**Which of the films with (010) faces has the work function I was after**

The question is which of 11 films with (010) faces has a work function of 3.88 eV, within 0.03 eV. I calculated the work function one candidate at a time with PBE in GPAW 26.7.0.

For each candidate, the mean nearest-neighbour distance is known from earlier calculations and is shown below.

| candidate | crystal structure | film | mean nearest-neighbour distance (Å) |
|---|---|---|---|
| VWO4(010) | Cmmm | 3.4 Å | 1.94 |
| TiWO4(010) | Cmmm | 3.5 Å | 1.94 |
| TaNbGa6(010) | C2/m | 5.7 Å | 2.68 |
| W3Si4Ge2(010) | Fmm2 | 13.9 Å | 2.57 |
| Ba6AlIn2As3(010) | – | 8 Å, In at the surface | 3.06 |
| Si3Ge3SnC(010) | Cm | 9.5 Å | 2.20 |
| Ti4GaSi2Ge(010) | – | 10 Å, Ge at the surface | 2.53 |
| NiPtGe2(010) | Pmc2_1 | 6.1 Å | 2.42 |
| NaLaGa8(010) | C2/m | 8.9 Å | 2.76 |
| ZrSi(010) | Pnma | 3.8 Å | 2.57 |
| TaNbAl6(010) | C2/m | 9.6 Å | 2.71 |

For films with (010) faces, earlier results show that those with a larger mean nearest-neighbour distance mostly have a smaller work function, so I used that to guide the choice.

I started with VWO4(010), which gives 4.86 eV.

Since the value is too high, the next choice is W3Si4Ge2(010), whose mean nearest-neighbour distance is larger at 2.57 Å. The result is 4.33 eV.

This is too high, so a crystal with a larger mean nearest-neighbour distance is next: TaNbAl6(010), with 2.71 Å. It gives 4.36 eV.

That result for TaNbAl6(010) goes against the trend, so the mean nearest-neighbour distance alone doesn't decide it. I continued from this point. With the value too high, the next candidate is Ba6AlIn2As3(010), with a larger mean nearest-neighbour distance (3.06 Å). It yields 2.93 eV.

Fitting a straight line to the last two results, the target should be at a mean nearest-neighbour distance of roughly 2.83 Å. The closest remaining candidate is NaLaGa8(010) (2.76 Å), which gives 3.89 eV.

So this is the crystal I was looking for.